## Which of the films that contain nickel meets the density of states near the Fermi level requirement

Among 9 films that contain nickel, we look for one whose density of states near the Fermi level equals 1.343 states/eV per atom within 0.030 states/eV per atom. VASP calculates the density of states near the Fermi level at the PBEsol level for one candidate at a time. The following table gives the mean nearest-neighbour distance of the candidates, taken from earlier calculations.

| candidate | crystal structure | film | mean nearest-neighbour distance (Å) |
|---|---|---|---|
| NiPdSi(11-20) | P3m1 | 5.9 Å | 2.340 |
| AlCoNi(11-20) | P3m1 | 3.9 Å | 2.357 |
| NiPt(11-20) | WC type | 6.7 Å | 2.469 |
| NiSe(10-10) | NiAs type | 15.8 Å | 2.437 |
| BaNiS2(100) | P4/nmm | 8.7 Å | 2.427 |
| FeCoNi(110) | I4mm | 8.7 Å | 2.408 |
| NiPt5Si3(010) | Amm2 | 11.3 Å | 2.371 |
| TiNi(010) | P2_1/m | 6.0 Å | 2.440 |
| AlCoNiRu(110) | F-43m | 4.1 Å | 2.430 |

Earlier results for films that contain nickel show that a larger mean nearest-neighbour distance mostly goes with a higher density of states near the Fermi level. This guides the choice of the next candidate. The first candidate is NiPdSi(11-20), with a density of states near the Fermi level of 0.559 states/eV per atom. Below target. Next comes BaNiS2(100), with a larger mean nearest-neighbour distance (2.427 Å), and the result is 0.691 states/eV per atom. The result falls short of the target. We move to a larger mean nearest-neighbour distance and take NiPt(11-20) (2.469 Å), which yields 1.598 states/eV per atom. To bring the value down, we pick a crystal with a smaller mean nearest-neighbour distance, TiNi(010) at 2.440 Å. It gives 1.354 states/eV per atom. That result matches the target within the tolerance, and this crystal is the one the search looks for.